### Search over share of K replaced by Na for a wanted lattice parameter c of K2TeO3 (P-3)

The aim was to find the share of K replaced by Na at which the lattice parameter c of K2TeO3 (P-3) reached 6.625 Å, within 0.040 Å. Calculations with PBEsol in VASP 6.6.1 were used to answer this. The workflow allowed runs at 0, 25, 50, 75 and 100 % and at no other settings.

The search began at 0 %, which gave 6.976 Å. A value that was too high came from the first run, which had used the setting at the end of the range. The search therefore continued with 25 % on the only side left, and this run gave 6.717 Å. Since the last step had not gone far enough, the next run went on to 50 %. It gave 6.605 Å. The result lay close enough to the target of 6.625 Å, so the search stopped here.